A crystal with a chosen surface energy among films that contain barium

The task is to find, among 10 films that contain barium, a crystal whose surface energy is 0.831 J/m² within 0.020 J/m². Calculations with PET-OMat-S+D3(BJ) in UPET 0.3.1 treat one candidate after another. Earlier calculations give the mean nearest-neighbour distance of each candidate:

```
candidate       crystal structure    film  mean nearest-neighbour distance (Å)
BaSrO2(11-20)                R-3m   3.8 Å                               2.3564
BaLiBi(10-10)               P-62m   7.3 Å                               3.1786
Ba2SO(11-20)                 R-3m   6.2 Å                               2.7217
BaCdSbF(100)               P4/nmm   4.6 Å                               2.7025
Ba3Zn2As4(010)               C2/m   9.0 Å                               2.7021
BaSbBr(010)                  Fdd2  12.8 Å                               3.0474
BaCl2(010)                   Pnma   7.0 Å                               3.0246
BaAg2S2(11-20)              P-3m1   8.8 Å                               2.6374
Ba2CdAs2(100)              Cmc2_1   9.1 Å                               2.8829
BaNaBi(10-10)               P-62m   7.4 Å                               3.3070
```

Within films that contain barium, earlier results link a larger mean nearest-neighbour distance to a lower surface energy in most cases. This points the search to the next candidate.

1. The first candidate is BaAg2S2(11-20), with a surface energy of 0.637 J/m².
2. The last value is too low. A smaller mean nearest-neighbour distance points to BaSrO2(11-20), at 2.3564 Å, which gives 0.815 J/m².

This crystal is therefore the one sought, and the search ends after two runs.